# A target elastic constant C11 among crystals of space group P3m1

Problem: which of 12 crystals of space group P3m1 has an elastic constant C11 of 127.26 GPa, within 10.00 GPa? The elastic constant C11 is calculated with MACE-MPA-0 in MACE, one candidate at a time.

Previous calculations provide the mean nearest-neighbour distance of all candidates. They are collected in the following table.

| candidate | mean nearest-neighbour distance (Å) |
|---|---|
| Mg4TeS3 | 2.52 |
| ZrNb2VN4 | 2.18 |
| Co2Au4Pd3Sb3 | 2.60 |
| Si8Ge3Sn | 2.41 |
| Si6GePb2C7 | 2.01 |
| Ta3Nb3CN2 | 2.17 |
| Mg4SiSnO8 | 1.88 |
| Al5InAsN5 | 1.94 |
| BaCaAl4Si2Pb2 | 2.71 |
| YGaAs2 | 2.57 |
| MgCd3Te4 | 2.86 |
| Ga6Sb5As | 2.63 |

Earlier results for crystals of space group P3m1 show that those with a larger mean nearest-neighbour distance mostly have a lower elastic constant C11. This guides the choice of the next candidate. First candidate: YGaAs2, with 63.28 GPa. The last result is too low, so the next candidate has a smaller mean nearest-neighbour distance: Si8Ge3Sn, with 2.41 Å. It gives 129.35 GPa. This crystal meets the target 127.26 GPa within the tolerance, so it is the one sought. The search ends after two runs.